## Pressure needed for a given lattice parameter a in MnCoS (half-Heusler)

We look for the pressure that brings the lattice parameter a of MnCoS (half-Heusler) to 5.450 Å, within 0.004 Å, using PET-OMat-S calculations in UPET 0.3.1. Only the settings 0, 1.5, 3 and 6 GPa are available for runs.

The search starts at 1.5 GPa, which gives 5.432 Å. 0 GPa is chosen next, because the value is too low and pressure usually shortens the lattice parameters. It gives 5.449 Å. The target 5.450 Å is met within the tolerance, and the search ends.